For PbSe (rock salt), we search for the share of Pb replaced by Ge that gives a lattice parameter a of 5.88 Å within 0.03 Å. The calculations use PBEsol in VASP. Calculations are possible at 0, 25, 50, 75 and 100 % and at no intermediate or further settings.

The search begins at 0 %, where the result is 6.10 Å.

A first result above the target at the outermost setting leaves only one direction open. The search therefore turns to 50 % and finds 5.87 Å.

The result meets the target within the tolerance, and the search stops after two runs.

An interpolation between the runs places exactly 5.88 Å at about 47.8 %.